Suppose we need a formation energy of −0.43 eV/atom, within 0.04 eV/atom, and have 12 crystals that contain tellurium to choose from. Using MACE-MPA-0 in MACE, we calculate the formation energy of one candidate after another.

Earlier calculations give the volume per atom of each candidate:

```json
[
  {"candidate": "Cd2Pb2Te2SeS (P1)", "volume per atom (Å³)": 30.435},
  {"candidate": "Sr2ZnTeO6 (Fm-3m)", "volume per atom (Å³)": 13.158},
  {"candidate": "Zr2TiSnTe8 (P2/m)", "volume per atom (Å³)": 33.363},
  {"candidate": "LiYTeSe (P3m1)", "volume per atom (Å³)": 26.413},
  {"candidate": "YTe (NiAs type)", "volume per atom (Å³)": 29.780},
  {"candidate": "Cd2HgTe3 (C222_1)", "volume per atom (Å³)": 36.868},
  {"candidate": "LaTaTe4 (Cmc2_1)", "volume per atom (Å³)": 32.337},
  {"candidate": "Zn3Te2Se (P3m1)", "volume per atom (Å³)": 27.777},
  {"candidate": "GeTe2O6 (P2_1/c)", "volume per atom (Å³)": 15.990},
  {"candidate": "Hf2TeN2 (Immm)", "volume per atom (Å³)": 18.901},
  {"candidate": "SrLi2Ta2Te7 (I4/mmm)", "volume per atom (Å³)": 28.306},
  {"candidate": "Zn3Cd3Te5S (Pmmm)", "volume per atom (Å³)": 25.375}
]
```

Earlier results show a rule for crystals that contain tellurium: if the volume per atom is larger, the formation energy is mostly higher too. The choice follows this rule.

Candidate one is Hf2TeN2, and its formation energy is −1.51 eV/atom. Too low. We pick a crystal with a larger volume per atom, LaTaTe4 (32.337 Å³), and get −0.70 eV/atom. From the last two results, a linear estimate gives a volume per atom of about 36.816 Å³. We take Cd2HgTe3, the nearest remaining crystal at 36.868 Å³, and get −0.39 eV/atom. That matches −0.43 eV/atom closely enough, and we have found our crystal.